At which biaxial strain in the (0001) plane does the mean nearest-neighbour distance of CuAu3Sn4 (P-3m1) reach 2.758 Å, within 0.001 Å? This is answered by calculations with PBE in GPAW. The setting can take only the values -2, -1, 0, +1 and +2 %, and each run uses one of these.

We begin at 0 %, which yields 2.765 Å. The current value is too high, and stretching a crystal usually moves its atoms apart. Accordingly, -1 % is chosen next. It gives 2.762 Å. A straight line through the last two points puts the target near -2.3 %. We run at -2 %, the nearest available setting, and obtain 2.758 Å. Since this value is within the tolerance, no further run is needed. In total, the search took three runs.